Which of the point defects in crystals that contain tungsten has the wanted maximum gap near the Fermi level

Our target is a maximum gap near the Fermi level of 0.697 eV, with a tolerance of 0.010 eV, somewhere among 10 point defects in crystals that contain tungsten. We calculate the candidates one by one with PBE+D3(BJ) in VASP. We start from the distance to the site's neighbours of the candidates, taken from earlier calculations and collected in the table below.

| candidate | crystal structure | defect | mean distance to neighbours (Å) |
|---|---|---|---|
| WMoO4 | P-6m2 | 6.25% F, −1% biaxial strain in the (0001) plane | 2.1880 |
| W3MoSeS7 | P3m1 | Br-doped, cell of 48 atoms | 2.6365 |
| W3MoS8 | Pmm2 | Nb-doped, cell of 24 atoms | 2.4347 |
| WSeS | P-6m2 | Br-doped, cell of 24 atoms | 2.6269 |
| WMo2S6 | Cm | V-doped, cell of 27 atoms | 2.3473 |
| W4TeSe7 | P3m1 | Sb-doped, cell of 36 atoms | 2.7562 |
| W4SeS7 | P3m1 | I-doped, cell of 48 atoms | 2.7938 |
| W2SeS3 | Pmm2 | Cr-doped, cell of 24 atoms | 2.3366 |
| WMoSeS3 | P3m1 | As-doped, cell of 24 atoms | 2.5439 |
| W3MoSe2S6 | Pm | P-doped, cell of 24 atoms | 2.4234 |

To choose the next candidate, the workflow relies on earlier results for point defects in crystals that contain tungsten: in these, a larger distance to the site's neighbours mostly comes with a smaller maximum gap near the Fermi level. We start with Nb-doped W3MoS8, which gives 0.598 eV. Since the value is too low, we pick Cr-doped W2SeS3, whose distance to the site's neighbours is smaller at 2.3366 Å. The calculation gives 0.531 eV. Against the rule of thumb, Cr-doped W2SeS3 takes us further from the target. Clearly other factors matter besides the distance to the site's neighbours, so the search continues. Since the value is too low, we pick WMoO4 with 6.25% F, whose distance to the site's neighbours is smaller at 2.1880 Å. The calculation gives 0.691 eV. Its result is within the tolerance, so the search stops here with this crystal as the answer.